For InAg2Sn (Cmmm), the aim is to find the biaxial strain in the (010) plane at which the in-plane stress comes to -2.17 GPa within 0.20 GPa. Calculations with PBE, carried out in Quantum ESPRESSO, settle the matter. At our disposal are runs at the settings -2, -1, +1 and +2 % and at no others, and it is within this set that the answer has to be found.

The first run, at +2 %, gives 1.39 GPa. It is known that more stretching needs more tensile stress. With the current value too high, this fixes the side on which the search must continue, and the run with +1 % returned 0.88 GPa. The change was in the right direction but fell short, and a run at -2 %, further along, gives -2.22 GPa. With this value inside the tolerance, the search comes to an end. Interpolating between the runs, one would reach exactly -2.17 GPa at about -1.95 %.